In this section I try to find which of 14 crystals that contain germanium has a maximum zone-centre phonon frequency without LO shift of 203 cm⁻¹ to within 30 cm⁻¹, calculating the maximum zone-centre phonon frequency without LO shift of one candidate after another with PBEsol in GPAW. The mean nearest-neighbour distance of each candidate is already known from earlier calculations and is listed in the table below.

```
candidate    structure  mean nearest-neighbour distance (Å)
Hf2GeSnO8         Immm                               1.9755
ScGeSe2I         I-4m2                               2.6656
Ge3C               R3m                               2.1252
Ba3GeTe4         Pm-3m                               3.3884
Ru3Ge       Cu3Au type                               2.6801
ScTaGe4           F222                               2.6672
ZnGeCS            Pmm2                               2.0662
GeC           wurtzite                               1.9802
TiWSi2Ge2         P4mm                               2.6607
Hf2SiGeO8          I-4                               1.7969
V2GeC             C2/m                               2.1540
PtGe4           P4/nbm                               2.5930
GeSn2Te2Se        P3m1                               2.9374
PdGe         CsCl type                               2.7029
```

Previous results for crystals that contain germanium reveal a tendency for a larger mean nearest-neighbour distance to accompany a lower maximum zone-centre phonon frequency without LO shift, and the candidates were chosen with this in mind.

Starting with TiWSi2Ge2, the maximum zone-centre phonon frequency without LO shift comes out as 338 cm⁻¹. Because the last result is too high, GeSn2Te2Se was taken next, as its mean nearest-neighbour distance of 2.9374 Å is larger, and the calculation gives 157 cm⁻¹. According to a straight line through the last two results, a mean nearest-neighbour distance of about 2.8671 Å should meet the target. The closest of the remaining crystals is PdGe, with 2.7029 Å, which gives 116 cm⁻¹. This does not fit the rule of thumb, since the result for PdGe is further from the target, which means that more than the mean nearest-neighbour distance is involved, and the search continues. Because the last result is too low, ScGeSe2I was taken next, as its mean nearest-neighbour distance of 2.6656 Å is smaller, and the calculation gives 273 cm⁻¹. As this is too high, a crystal with a larger mean nearest-neighbour distance was needed, so Ru3Ge (mean nearest-neighbour distance of 2.6801 Å) came next and gave 214 cm⁻¹. That is within the tolerance, which identifies this crystal as the one being searched for.